The question here is at which biaxial strain in its plane the film height of GeSb2Se4 (single layer) reaches 10.69 Å, within 0.02 Å. We answer it with rev-vdW-DF2 calculations in VASP. Keep in mind that runs are possible only at -1.5, -0.75, 0, +0.75 and +1.5 %, and at no other setting.

Starting at 0 %, we get 10.53 Å. That falls short of the target. Since one run can't show the direction, we also try −0.75 %, which gives 10.60 Å. The linear estimate from the last two runs is about −1.71 %. We take −1.5 %, the nearest setting we have, which gives 10.70 Å. Close enough, so no further runs are needed.